Among 8 crystals of three elements, we seek one whose formation energy equals -3.7823 eV/atom within 0.1000 eV/atom, evaluating the candidates one after another with LDA in the unnamed code. Values of the mean nearest-neighbour distance from earlier calculations are available for all candidates and appear in the table that follows.

| candidate | mean nearest-neighbour distance (Å) |
|---|---|
| Hf2InAg (P4mm) | 2.93 |
| Co2Ni2Pd (I4mm) | 2.43 |
| CdNiO2 (P3m1) | 1.95 |
| Cr3Co3Ir2 (P-6m2) | 2.46 |
| Sc2SeS2 (I-4m2) | 2.48 |
| MnMoN2 (P6_3/mmc) | 2.05 |
| ThSiO4 (I4_1/amd) | 1.75 |
| ZrHfO4 (I-4m2) | 2.04 |

For crystals of three elements, earlier results indicate that the formation energy is mostly higher where the mean nearest-neighbour distance is larger, and the search made use of this.

1. The first candidate is CdNiO2, whose formation energy comes out as -0.8143 eV/atom.
2. With the result too high, the search moves to ThSiO4, whose mean nearest-neighbour distance of 1.75 Å is smaller, and obtains -3.7037 eV/atom.

This crystal therefore meets the target of -3.7823 eV/atom, which completes the search after two runs.